At which pressure does the minimum direct gap of ZrHfGe2O8 (I-4) reach 6.766 eV, to within 0.010 eV? Calculations with PBE0@PBE in GPAW 26.7.0 can answer that. The structures themselves come from an earlier relaxation with PBE. Runs are possible at 0, 2.5, 5 and 10 GPa, and at no other settings.

The first run, at 0 GPa, gives 6.686 eV.

A shortfall at the very edge of the range tells us where not to look. The search therefore continues on the one remaining side with 2.5 GPa, which returns 6.761 eV. Close enough: the search is complete.